The target is an electronic permittivity of 4.098 for SrBi2O6 (P-31m), within 0.005, and the variable to adjust is the pressure. Each run was a calculation with r2SCAN in the unnamed plane-wave code. Only a fixed set of settings was available for the calculations, namely 0, 3, 6, 9 and 12 GPa, so the answer has to be one of these.

A first run was made at 0 GPa, and the result is 4.052. The first run used the setting at one end of the available range, and the value it gave was too low. This meant that only the settings on one side of it were left to try, so the next run used 3 GPa, which gave 4.075. A linear estimate based on the last two runs gives about 6.0 GPa. The nearest available setting is 6 GPa, and there the result is 4.098. As this falls within the tolerance, no further runs were needed.